**Searching among crystals of space group Fmm2 for a given Debye temperature**

The task: find which of 11 crystals of space group Fmm2 reaches a Debye temperature of 166 K, within 7 K, calculating one candidate at a time with SevenNet-0 in SevenNet. The mean nearest-neighbour distance of the candidates, taken from earlier calculations, is listed below.

```
candidate     mean nearest-neighbour distance (Å)
NiIr3Si2Ge2                                2.4672
La3Fe4Os4B6                                2.2653
La3Fe4Ir4B6                                2.2610
CuAg6Pd5Sn4                                2.8352
Ag2HgGeSe2S2                               2.4288
Co5Ir3                                     2.5237
MgCu2SiSe2S2                               2.2808
GaIn3As2P2                                 2.4997
CrW3C2N2                                   2.1126
Be6BiAsP2                                  2.2162
Li4CuAgAu2O4                               1.9818
```

In earlier results for crystals of space group Fmm2, mean nearest-neighbour distance and Debye temperature mostly move in opposite directions, a larger mean nearest-neighbour distance coming with lower values of Debye temperature. The next candidate is chosen accordingly.

For Co5Ir3, the first candidate, the Debye temperature is 274 K.

This is above the target. A candidate with a larger mean nearest-neighbour distance should help, and CuAg6Pd5Sn4 has one, at 2.8352 Å. Its result is 162 K.

That meets the target of 166 K, and the search stops after two runs.